At which biaxial strain in the (110) plane does the net spin moment per atom of Fe (bcc) come to 2.23 μB, within a tolerance of 0.01 μB? To answer this, a series of OFR2 calculations was run in VASP. Calculations are available only at 0, +1, +2 and +3 %, so the answer can be given only in terms of these settings.

The first setting tried is 0 %, which gives 2.15 μB. With the first run at one end of the range producing a value that was too low, only settings lying on one side were left to examine. Of these, +1 % came next, and the result was 2.18 μB. A straight line through the last two runs reaches the target at about +2.7 %. The nearest available setting is +3 %, which gives 2.24 μB. Since this agrees with the target of 2.23 μB within the tolerance, no further runs are needed.

Taken together, the runs of this section appear in the following table in chronological order.

```
strain (%)  net moment per atom (μB)
0                               2.15
1                               2.18
3                               2.24
```